At which biaxial strain in the (110) plane does the strain normal to the plane of LaTe (rock salt) reach -0.703 % within 0.100 %? Determined by calculations with WC in SIESTA 5.4.2. Runs are possible only at -1.5, -0.75, +0.75 and +1.5 %.

Starting at -0.75 %, the result is 0.729 %. The value so far is too high. Since a crystal that is stretched in a plane usually gets thinner across it, the next setting is +1.5 %, which gives -1.424 %. A straight line through the last two runs reaches the target at about +0.75 %. The nearest available setting, +0.75 %, gives -0.724 %. That matches -0.703 % within tolerance, and the search stops here, after three runs.